One candidate at a time, PBE calculations in SIESTA are used to find which of 15 crystals of space group P2_1/c reaches a formation energy of -1.44 eV/atom, to within 0.10 eV/atom. Values of volume per atom for the candidates are known from earlier calculations and are given in the following table.

| candidate | volume per atom (Å³) |
|---|---|
| HfSnO4 | 12.92 |
| HfSiO4 | 10.25 |
| ZnGeN2 | 12.52 |
| KAgO2 | 15.73 |
| ZnSb4 | 30.83 |
| SrMgO4 | 12.55 |
| SnSiO4 | 10.30 |
| HgSb4 | 33.71 |
| HfVO4 | 11.36 |
| GeSnO4 | 11.44 |
| BaSnO2 | 20.45 |
| Sr2ZrHfO6 | 14.10 |
| CdSb4 | 34.16 |
| LiScBr2N2 | 23.92 |
| RuOsP4 | 15.00 |

In earlier results for crystals of space group P2_1/c, the formation energy is mostly higher where the volume per atom is larger. This was taken as a guide for the search among crystals of space group P2_1/c.

The first candidate is ZnGeN2. Its formation energy comes out as -0.22 eV/atom. Since the result is too high, HfSiO4 follows, its volume per atom being smaller at 10.25 Å³. It gives -2.90 eV/atom. A straight line through the last two results puts the target at a volume per atom of about 11.49 Å³. Of those left, GeSnO4 comes nearest (11.44 Å³) and gives -1.46 eV/atom. This result meets the target of -1.44 eV/atom, so the crystal sought has been found, after three runs.